## Adjustment of pressure to obtain a prescribed lattice parameter b for Ta3VO10 (Pm)

For Ta3VO10 (Pm), the pressure is varied until the lattice parameter b comes within 0.003 Å of 3.759 Å, with each setting calculated in VASP at the PBEsol level. The available settings are limited to 0, 2.5, 5 and 10 GPa, and no runs are possible at other values.

The first run is made at 2.5 GPa and gives 3.774 Å. The value obtained so far is too high. Since pressure usually shortens the lattice parameters, the next run is made with 10 GPa, which gives 3.729 Å. The last two runs are joined by a straight line, which meets the target at roughly 5.0 GPa. A run at 5 GPa, the nearest available setting, yields 3.758 Å. This result is accepted as within the tolerance, and the search is concluded.

A complete record of the runs is given in the following table, ordered as they were performed.

```
pressure (GPa)  b (Å)
2.5             3.774
10              3.729
5               3.758
```